**Exercise: finding a wanted ionisation energy among films with (11-20) faces**

Problem: which of 11 films with (11-20) faces has an ionisation energy of 6.088 eV, within 0.050 eV? We calculate the ionisation energy one candidate at a time, with PBEsol in Quantum ESPRESSO. For each candidate, the band gap is known from earlier work. We list them here.

| candidate | crystal structure | film | band gap (eV) |
|---|---|---|---|
| Ga4InSb5(11-20) | R3m | 4.4 Å | 0.9 |
| ZnPbS2(11-20) | R3m | 7.8 Å | 1.7 |
| MgZn3Se2S2(11-20) | P3m1 | 7.8 Å | 2.4 |
| In2AsP(11-20) | P3m1 | 6.3 Å | 1.1 |
| SiGeSn2(11-20) | R3m | 6.4 Å, H-capped | 1.1 |
| Mg2Zn2CdS5(11-20) | R3m | 5.9 Å | 2.6 |
| Si7C(11-20) | R3m | 3.7 Å | 0.7 |
| Zn3HgS4(11-20) | P3m1 | 7.7 Å | 1.9 |
| Al2AsP(11-20) | R3m | 5.9 Å | 0.3 |
| Cd2HgSeS2(11-20) | P3m1 | 6.3 Å | 1.3 |
| Mg2TeSe(11-20) | – | 9 Å, Se at the surface | 2.6 |

We can use a trend found in earlier results for films with (11-20) faces. In these crystals, the ionisation energy is mostly higher where the band gap is larger. That guides our choice.

We start with ZnPbS2(11-20). The calculation gives 5.228 eV. The result falls short of the target. The next candidate should have a larger band gap. We take Mg2Zn2CdS5(11-20), whose band gap is 2.6 eV, and obtain 6.048 eV. That is close enough to 6.088 eV. This crystal is our answer.